### Which shear strain between [100] and [001] gives NbWMo2S8 (Pmm2) the mean nearest-neighbour distance I wanted

I searched for the shear strain between [100] and [001] at which the mean nearest-neighbour distance of NbWMo2S8 (Pmm2) comes to 2.4090 Å, with a tolerance of 0.0006 Å, running rev-vdW-DF2 in CP2K. The only settings I can do runs at are 0, +1.5, +3 and +4.5 %.

I started at 0 % and got 2.4207 Å.

With the first run placed at one end of the range of settings and its result too high, all remaining candidates lie on a single side. Among them, +3 % comes next, and it gives 2.4140 Å.

The straight line through the last two results hits the target around +5.2 %. The closest setting is +4.5 %, and that gives 2.4093 Å.

That falls inside the tolerance, and the search took three runs in total.